This entry follows a search among 11 crystals that contain lead for a maximum zone-centre phonon frequency without LO shift of 908.0 cm⁻¹, to within 30.0 cm⁻¹. Each candidate was calculated in turn with r2SCAN in the unnamed plane-wave code.

Earlier calculations give the following values of bulk modulus for the candidates.

| candidate | structure | bulk modulus (GPa) |
|---|---|---|
| PbS | rock salt | 57 |
| LaScPb | I4/mmm | 57 |
| Si2PbN4 | I-42d | 190 |
| CaSn2PbO6 | P4/mmm | 171 |
| HfTi2Pb3O9 | Cm | 98 |
| ZrTiPb2O6 | P4/mmm | 181 |
| SiGePb2O8 | Cmm2 | 192 |
| Al7Pb | P4/mmm | 68 |
| Ge11Pb | P3m1 | 64 |
| WPbO4 | I4_1/amd | 71 |
| OsPb | P2_13 | 144 |

Earlier results for crystals that contain lead show that those with a higher bulk modulus mostly have a higher maximum zone-centre phonon frequency without LO shift. This guides the choice of the next candidate.

Starting with CaSn2PbO6, the calculated maximum zone-centre phonon frequency without LO shift is 800.6 cm⁻¹. The result lies below the target. We therefore moved to a higher bulk modulus and tried Si2PbN4 (190 GPa), which gives 926.6 cm⁻¹. At 926.6 cm⁻¹, the Si2PbN4 result meets the target, and two runs were needed in all.